A target minimum direct gap among crystals that contain niobium

The question here is which of 11 crystals that contain niobium has a minimum direct gap of 2.68 eV, within 0.10 eV. The minimum direct gap is calculated for one candidate at a time with PBE in CP2K 2026.2. Before these calculations, the crystal structures had been relaxed with a different method, PBEsol.

The following table lists the known mean atomic mass of each candidate.

```
candidate	mean atomic mass (u)
RbLiTaNbO6 (R3m)	46.2
NbCuO3 (R-3c)	40.9
LiNbO3 (R-3c)	29.6
Ca3Nb4Pb3S16 (C2/m)	62.6
Ba2ScNbO6 (P4/mmm)	50.9
NbInSn2O6 (P4/mmm)	54.1
AgNbO3 (Cmcm)	49.8
LiNbO3 (Pnma)	29.6
Ca2ScNbO6 (I4/m)	31.4
CaLiNbSnO6 (F-43m)	35.5
LaNbO4 (Cmmm)	49.3
```

Earlier results for crystals that contain niobium indicate that a higher mean atomic mass mostly goes with a smaller minimum direct gap, and the workflow uses this to choose among the candidates.

The first candidate is RbLiTaNbO6, whose minimum direct gap comes out as 2.40 eV. With the last result too low, NbCuO3 is chosen next for its lower mean atomic mass of 40.9 u. Its calculation gives 0.42 eV. Against the rule of thumb, the result for NbCuO3 lies further from the target than before, so the mean atomic mass does not account for everything. The search proceeds. Since the result lies below the target, a crystal with a lower mean atomic mass is taken next: LiNbO3 (R-3c), at 29.6 u, which gives 2.69 eV. With this value the crystal meets the requirement, and no further candidates need to be calculated.